Let us find the thickness of a film with (110) faces at which AlN (zinc blende) reaches an electron affinity of 3.14 eV, to within 0.03 eV. We try settings one at a time, calculating each with Quantum ESPRESSO 7.5 at the WC level. All crystal structures were first relaxed with PBEsol, and the calculations were then done on those structures. For this exercise, a calculation can be done at 4.6, 6.2, 7.7 and 9.3 Å, but not in between or beyond these values.

Our first try is at 4.6 Å, and it comes out at 3.63 eV. We began at one end of the range and got a value above the target. The search can only continue in one direction now. Trying 7.7 Å gives 3.23 eV. The last step went the right way but not far enough, so we go further to 9.3 Å. This gives 3.13 eV. We are within the tolerance now, and the search stops.